At what thickness of a film with (001) faces is the mean nearest-neighbour distance of MgF2 (rutile) equal to 1.8988 Å, within 0.0030 Å? We answer with PBEsol runs in GPAW 26.7.0. Runs are possible only at 4.6, 7.6, 10.7 and 13.7 Å.

The first run, at 13.7 Å, gives 1.9507 Å. Result of the first run: too high, at the end of the range. Hence the search continues on the one remaining side, with 10.7 Å, which gives 1.9404 Å. Still short of the target in the right direction, we move further to 7.6 Å. It yields 1.9241 Å. The last step pointed the right way but stopped short. At 4.6 Å, further on, the result is 1.8986 Å. This is within the tolerance, and the search stops here, after four runs.

The runs are listed below in the order in which they were made.

| thickness (Å) | mean nearest-neighbour distance (Å) |
|---|---|
| 13.7 | 1.9507 |
| 10.7 | 1.9404 |
| 7.6 | 1.9241 |
| 4.6 | 1.8986 |